This search finds the pressure that gives In2Ge2O7 (C2/m) a band gap of 1.713 eV, within 0.030 eV. Each run is a PBEsol+D3(BJ) calculation in GPAW 26.7.0. The geometries used here were relaxed with PBE in an earlier step. Calculations are available only at 0, 2.5, 5, 7.5 and 10 GPa.

The search starts at 2.5 GPa, which gives 1.853 eV.

This is too high, and a single run does not show which way to go. A second run at 0 GPa gives 1.701 eV.

This is within the tolerance, so the search ends.

Between the runs, interpolation gives about 0.20 GPa for a value of exactly 1.713 eV.